A worked search: matching a target volume per atom among crystals that contain nickel

Our question: among 8 crystals that contain nickel, which one has a volume per atom of 16.5 Å³, to within 0.2 Å³? Each candidate is calculated separately with PBE in SIESTA. The table below gives the mean atomic mass of each candidate, which we know beforehand.

```
candidate,structure,mean atomic mass (u)
NiB,NiAs type,35
Ni2SiGe,P2_1/m,55
Ni2PtSi,Pmm2,85
NiMo3,Cu3Au type,87
Ni2Ir2SiGe3,Pm,93
Ni4CuAgBi2,Pm,103
ZnNi2O4,Imma,35
CoNi3Si8,R-3m,38
```

For crystals that contain nickel, earlier results suggest that a higher mean atomic mass usually goes with a larger volume per atom. This helps us decide which candidate to try. Starting with ZnNi2O4, we get a volume per atom of 10.2 Å³. The result is below the target. Following the rule of thumb, we move to a higher mean atomic mass and choose Ni4CuAgBi2 (103 u), which gives 16.5 Å³. This is within the tolerance of the target, so this crystal is the one we were looking for.